## Minimum direct gap across crystals of two elements

Question: which of 10 crystals of two elements has a minimum direct gap of 4.782 eV, within 0.100 eV? We calculate the minimum direct gap one candidate at a time, using PBE+U in VASP. We did not relax the structures again here. They had already been relaxed with PBE.

We list the mean atomic mass of each candidate, which is already known.

```
candidate,structure,mean atomic mass (u)
MnF2,rutile,30.98
ZnS,P6_3mc,48.72
NiO,P4_2/mmc,37.35
Al2O3,R-3c,20.39
In2O3,R-3c,55.53
NiF2,rutile,32.23
Ga2O3,R-3c,37.49
FeF2,rutile,31.28
TiO2,I4_1/amd,26.62
MnP4,P-1,35.77
```

We pick candidates using earlier results for crystals of two elements. In that group, a higher mean atomic mass mostly means a smaller minimum direct gap. We start with ZnS. The result is 2.355 eV. Below target. The next choice is NiF2, with a lower mean atomic mass of 32.23 u. Its result is 4.766 eV. This crystal meets the target of 4.782 eV within the tolerance. We stop here, after two runs.